Selection by mean nearest-neighbour distance among crystals that contain selenium

The mean nearest-neighbour distance of 10 crystals that contain selenium is calculated one candidate at a time, with PBE in VASP 6.6.1, until one comes within 0.020 Å of 2.517 Å.

For each candidate, the mean atomic mass is known in advance. The values are:

| candidate | structure | mean atomic mass (u) |
|---|---|---|
| Hg5PbTe5Se | P3m1 | 161 |
| ZnCdTeSe | Ima2 | 96 |
| Zn5TeSe2S2 | I-4m2 | 68 |
| Li3PSeS3 | Aem2 | 28 |
| Mn2Cd4Te3Se3 | Pm | 98 |
| Zn7Te6Se | R-3m | 93 |
| MgZn3Se4 | P-43m | 67 |
| Pb12TeSeS10 | C2/m | 126 |
| GaInSe2 | P4/mmm | 86 |
| Sn3Te2Se | P-3m1 | 115 |

For crystals that contain selenium, a higher mean atomic mass has in earlier results usually been accompanied by a larger mean nearest-neighbour distance. The next candidate was selected accordingly.

Starting with ZnCdTeSe, the calculated value is 2.609 Å. Since the result is too high, GaInSe2 is chosen next for its lower mean atomic mass of 86 u. Its calculated value is 2.876 Å. The result for GaInSe2 moved away from the target, contrary to the rule of thumb, so the mean atomic mass does not alone determine the outcome. The search continues. To lower the result, a candidate with a lower mean atomic mass is selected: Li3PSeS3 (28 u), giving 2.230 Å. A linear estimate based on the two most recent results suggests a mean atomic mass near 54 u. Calculated next is MgZn3Se4, the nearest remaining at 67 u, giving 2.503 Å. This crystal is therefore the one sought.